## Searching crystals of space group Cm for a chosen band gap

Among 13 crystals of space group Cm, we looked for one with a band gap of 1.240 eV, allowing 0.100 eV, and evaluated the candidates one by one with PBEsol in GPAW. The crystal structures had been relaxed beforehand with PBE.

We already had the mean atomic mass of each candidate, listed here.

| candidate | mean atomic mass (u) |
|---|---|
| GeSnSb2Te5 | 119.2 |
| Si4GeC5 | 24.5 |
| TaNbO5 | 50.6 |
| Ga3InN4 | 47.5 |
| In2AsP | 83.9 |
| Al2Ga3InSb6 | 92.4 |
| Zn4TeSeS2 | 66.5 |
| HfIn2SiO7 | 49.8 |
| AlGa4SbP4 | 55.2 |
| Ge2BiSbTe2Se3 | 107.6 |
| Ga4AsP3 | 55.8 |
| Y2HfTiO7 | 46.9 |
| Si7Ge3Sn3C | 55.9 |

Since crystals of space group Cm with a higher mean atomic mass have mostly shown a smaller band gap in earlier results, the candidates are chosen with this in mind.

For Si7Ge3Sn3C, the first candidate, the band gap is 0.000 eV. The value is below the target, and the next candidate therefore has a lower mean atomic mass. For Si4GeC5, with 24.5 u, the result is 1.302 eV. With this the target of 1.240 eV is met within the tolerance, and this crystal is the answer.